### Finding the strain along [010] under uniaxial stress that gives Al4SbAsP2 (Cm) a target minimum direct gap

Problem: find the strain along [010] under uniaxial stress for which the minimum direct gap of Al4SbAsP2 (Cm) is 2.048 eV, within 0.020 eV. Method: calculations with PBE0@PBE, carried out in GPAW 26.7.0. All crystal structures had first been relaxed with PBE, and the calculations start from these. Calculations can only be carried out at the following settings: -3, -1.5, 0, +1.5 and +3 %.

We start at 0 %. The result is 2.187 eV.

The value is above the target. With only one run, the direction is not yet known, so we try -1.5 % as well and obtain 2.052 eV. The search is therefore complete after two runs, with the result within the tolerance.